This brief looks for the pressure at which Ru (hcp) has a product of resistivity and mean free path of 4.543 ×10⁻¹⁶ Ω m², to within 0.010 ×10⁻¹⁶ Ω m². The calculations use PBE and are run with VASP 6.6.1. For reference, the available settings are 0, 4, 8 and 16 GPa, and no others.

Starting at 0 GPa, the calculation gives 4.668 ×10⁻¹⁶ Ω m². A value above the target at the outermost setting leaves settings on one side only. The next, 4 GPa, yields 4.617 ×10⁻¹⁶ Ω m².

A linear estimate from the last two runs puts the target near 9.8 GPa. The closest setting that can be used is 8 GPa, and it gives 4.580 ×10⁻¹⁶ Ω m². That was a step in the right direction, though too short. At 16 GPa, further along, the result is 4.508 ×10⁻¹⁶ Ω m². The search stops here with no setting found. The target of 4.543 ×10⁻¹⁶ Ω m² falls between the results for the neighbouring settings 8 GPa and 16 GPa, but both miss the tolerance. The closest result is 4.508 ×10⁻¹⁶ Ω m², for 16 GPa. Between them, a straight line reaches the target at about 12.1 GPa.